This section seeks the biaxial strain in the (0001) plane at which ScN (P6_3/mmc) attains a volume per atom of 12.65 Å³, to within 0.03 Å³, using LDA as implemented in ABINIT 10.8.3. Calculations are available only at -1.5, -0.75, 0, +0.75 and +1.5 %, so the answer can be given only in terms of these settings.

The search begins at +1.5 %, where the calculation yields 13.10 Å³. The present value is too high. Given that stretching a crystal usually gives it more volume, the appropriate step is towards 0 %, and the run at that setting returned 12.80 Å³. The last two runs, joined by a straight line, suggest that the target lies at about -0.75 %. The next run therefore uses -0.75 %, the nearest setting available, and gives 12.65 Å³. This lies within the tolerance of the target, and the search therefore ends here.